The question was at which share of Ga replaced by Al the band gap of GaInCu2O4 (P-3m1) comes to 0.60 eV, within 0.01 eV. I answered it by calculations with PBE in VASP 6.6.1. As it stands, we can compute results at 0, 33.3, 66.7 and 100 % and at no other settings.

The starting point was 66.7 %, where the result was 0.54 eV. This value is too low. As one run does not show which way to go, I tried 0 % next, which gave 0.33 eV.

The last two runs, joined by a straight line, suggest about 86 %. At 100 %, the nearest setting available, the result was 0.60 eV. As this is within the tolerance, no further runs were needed. The search took three runs in total.